## Setting the pressure to reach a target Drude plasma energy in Os (hcp)

We sought the pressure at which the Drude plasma energy of Os (hcp) reaches 8.40 eV, within 0.01 eV. The Drude plasma energy was calculated with PBE in VASP 6.6.1. Only 0, 2, 4 and 6 GPa are available as settings for the runs.

The run at 0 GPa gives 8.35 eV. Since the first run used an extreme setting and came out too low, the search could only continue in one direction. 4 GPa was next and gave 8.43 eV. A straight line through the last two runs points to about 2.5 GPa. The run at 2 GPa, the nearest setting, gives 8.39 eV. The search stops here, since the result matches 8.40 eV within the tolerance.